# Which of the crystals of space group P-1 reaches the wanted band gap

The aim here is to find which of 13 crystals of space group P-1 has a band gap of 4.605 eV within 0.200 eV, calculating the band gap with r2SCAN in VASP 6.6.1 for one candidate at a time. Earlier calculations give the mean nearest-neighbour distance of every candidate, and these values are collected in the following table.

| candidate | mean nearest-neighbour distance (Å) |
|---|---|
| Ba4Zr3HfS12 | 2.6617 |
| TaW12Mo | 2.7397 |
| ZrHfGe2O8 | 1.9194 |
| ZrTiSi4 | 2.5080 |
| TiNbSbO6 | 1.9034 |
| ZnGe2O5 | 1.8164 |
| BaFe2P2O8 | 1.7175 |
| SrC2 | 1.7634 |
| Ca3CdC4O12 | 1.4986 |
| Pt4Se3S | 2.3799 |
| SiGeS4O12 | 1.5776 |
| Al2SiO5 | 1.7175 |
| Na4Ag5P3 | 2.4927 |

Earlier results for crystals of space group P-1 show that those with a larger mean nearest-neighbour distance mostly have a smaller band gap, and this guided the choice of candidates.

1. Starting with ZrTiSi4, the calculation yields 0.000 eV.
2. The value is too low, which points to a crystal with a smaller mean nearest-neighbour distance, and SiGeS4O12, whose mean nearest-neighbour distance is 1.5776 Å, yields 4.708 eV.

With a result of 4.708 eV, SiGeS4O12 meets the target of 4.605 eV, and the search ends after two runs.